Screening crystals that contain tungsten for a target shear modulus

Task: among 14 crystals that contain tungsten, find one with a shear modulus of 33.5 GPa ± 1.0 GPa. Each candidate is calculated separately with rVV10 in the unnamed code. The volume per atom of each candidate is known from earlier calculations:

```
candidate         volume per atom (Å³)
WMoO6 (Pmn2_1)                    12.9
NbWS4 (P-6m2)                     19.3
WSnTeS3 (P2_1/m)                  24.3
TaW3Se2S6 (P3m1)                  19.6
WSe2 (P6_3/mmc)                   21.4
WMo3Te8 (Imm2)                    26.6
ZnWO4 (C2/c)                      12.4
WSe3 (Cmcm)                       25.8
WTe2 (Pa-3)                       25.9
W4Te7Se (P3m1)                    25.9
W4TeS7 (P3m1)                     19.5
WMoTe4 (Cm)                       26.7
WMoTe2S2 (Cm)                     23.0
Ag2WSe4 (I-42m)                   27.4
```

Earlier results for crystals that contain tungsten show that those with a larger volume per atom mostly have a lower shear modulus. This guides the choice of candidates.

1. The first candidate is W4TeS7, with a shear modulus of 37.8 GPa.
2. The result is above the target. We move to a larger volume per atom and take WMoTe2S2 (23.0 Å³), which gives 25.4 GPa.
3. The linear estimate is a volume per atom of about 20.7 Å³. Of the remaining candidates, WSe2 comes closest with 21.4 Å³, and it gives 33.9 GPa.

The crystal fits the target 33.5 GPa. The search is finished.